Among 9 crystals that contain sulfur, one with a minimum direct gap of 4.1 eV is sought. The tolerance is 0.1 eV. Calculations use MS2 in VASP and cover one candidate per run. The calculations used structures relaxed earlier with r2SCAN.

Known mean atomic masses of the candidates:

| candidate | structure | mean atomic mass (u) |
|---|---|---|
| LiHS | Ama2 | 13.3 |
| YVS4 | I4_1/amd | 44.7 |
| Zn4Te2SeS | P3m1 | 78.5 |
| CuAgS | Cmcm | 67.8 |
| Ag3AsS3 | R3c | 70.7 |
| HfSnS4 | Imma | 70.9 |
| Pb2SeS | P4/mmm | 131.4 |
| Ge2Bi2Te4S | Cm | 122.9 |
| SnS2 | I-42d | 60.9 |

The choice of candidates relies on earlier results for crystals that contain sulfur. There, the minimum direct gap mostly falls as the mean atomic mass rises. Those with a higher mean atomic mass mostly have a smaller minimum direct gap.

1. Run 1: Ag3AsS3. Result: 1.8 eV.
2. The result falls short. The search moves to a lower mean atomic mass. The candidate is LiHS, at 13.3 u. The result is 4.1 eV.

Its value meets the target of 4.1 eV within the tolerance. The search stops with this crystal.